Find the thickness of a film with (100) faces at which Hf4ZnAu (C2/m) has a density of states near the Fermi level of 1.017 states/eV per atom, within 0.050 states/eV per atom. The runs use PBEsol in GPAW 26.7.0. Runs are possible only at 5.7, 11.4, 17 and 22.7 Å.

The first run, at 11.4 Å, gives 1.433 states/eV per atom. Too high. A single run does not tell the direction, so we try 22.7 Å as well and get 1.013 states/eV per atom. Close enough to 1.017 states/eV per atom, within the tolerance. Done.